The transverse speed of sound of crystals that contain germanium: a screening

This search goes through 11 crystals that contain germanium to find a transverse speed of sound of 5.132 km/s, within 0.100 km/s. We calculate the transverse speed of sound with MACE-MPA-0 in MACE for one crystal at a time.

The following table collects the volume per atom of the candidates, as earlier calculations give it.

| candidate | volume per atom (Å³) |
|---|---|
| ZrSi3Ge2N8 (C2/m) | 10.04 |
| Pt5RuSiGe2 (Pm) | 15.24 |
| Si9Ge (R3m) | 20.69 |
| GeSn3Pb4 (P-43m) | 37.36 |
| PbGeO3 (R32) | 13.33 |
| NiPd3Ge4 (Pm) | 15.80 |
| Hf3Si2Ge2SnO16 (Pmm2) | 10.67 |
| Zn2GeO3 (C2) | 12.88 |
| Ba2SiGeO6 (P2_1) | 17.31 |
| Ni2Pt2SiGe3 (Pm) | 14.96 |
| GeSnS4 (P222_1) | 27.30 |

Among crystals that contain germanium, a larger volume per atom mostly goes with a lower transverse speed of sound, as earlier results show. The search uses this to choose its candidates.

For GeSn3Pb4, the first candidate, the calculated transverse speed of sound is 1.073 km/s.

The value falls short, so the search moves to a smaller volume per atom. Hf3Si2Ge2SnO16, at 10.67 Å³, returns 3.947 km/s.

A smaller volume per atom should raise the value, so we try ZrSi3Ge2N8 (10.04 Å³) and find 5.150 km/s.

With this result, the search has found the crystal it needs.